Find one of 10 crystals that contain nitrogen whose shear modulus is 28.37 GPa, within 5.00 GPa. You compute the candidates one after another using PET-OMat-S in UPET. The table below lists the volume per atom of each candidate, taken from earlier calculations.

\begin{tabular}{lrr}
\hline
candidate & structure & volume per atom (Å³) \\
\hline
Ti2Ta2CN & Cmmm & 13.323 \\
Ta2Nb3N5 & R-3m & 10.999 \\
TaNb3P3N & Pm & 14.901 \\
Zr2Ta2VN5 & P-6m2 & 11.020 \\
MgZnC2N4 & I2\_12\_12\_1 & 13.967 \\
ScAl2Ga2N5 & C2/m & 9.619 \\
Ga2In4As5N & C2 & 24.875 \\
V3CN2 & Immm & 8.885 \\
Ti2PN & R-3m & 12.448 \\
TiTa2WC2N2 & P3m1 & 10.886 \\
\hline
\end{tabular}

We pick candidates with a simple rule that holds for crystals that contain nitrogen: a larger volume per atom usually comes with a lower shear modulus.

You start with ScAl2Ga2N5, which gives 133.73 GPa. The result lies above the target. You move to a larger volume per atom and pick TaNb3P3N (14.901 Å³), which yields 116.86 GPa. That is too high, so the next candidate has a larger volume per atom: Ga2In4As5N, with 24.875 Å³. It gives 29.49 GPa. The value is close enough to 28.37 GPa, so this crystal is the answer.